The pressure is sought at which AgI (wurtzite) has a lattice parameter c of 7.37 Å, to within 0.01 Å. The lattice parameter c is calculated with PBEsol using Quantum ESPRESSO 7.5. Runs can be performed at 0, 1, 2 and 4 GPa, and at no other setting.

Starting at 0 GPa, the calculation returns 7.45 Å. It is known that pressure usually shortens the lattice parameters. As the value was too high, the search moved to 1 GPa, and the result was 7.39 Å. The direction was correct but the step too small. Continuing to 2 GPa gives 7.34 Å. Neither 1 GPa nor 2 GPa gives a result within the tolerance of the target value, although the target of 7.37 Å lies between their results and no setting lies between them. The best available result is 7.39 Å, at 1 GPa. By linear interpolation, the target would be reached near 1.4 GPa.